Finding the pressure that gives SiGeO4 (P6_3mc) a target mean nearest-neighbour distance

At which pressure does the mean nearest-neighbour distance of SiGeO4 (P6_3mc) reach 1.6056 Å, within 0.0030 Å? Calculations with rigid-ion Morse in LAMMPS answer this. Runs are possible at 0, 5, 10 and 20 GPa and at no other setting.

At 0 GPa, the first calculation gives 1.6273 Å. The value so far is too high. Since pressure usually brings the atoms closer together, the next setting to try is 5 GPa, which gives 1.6069 Å. No more runs are needed, since this result is within the tolerance of the target.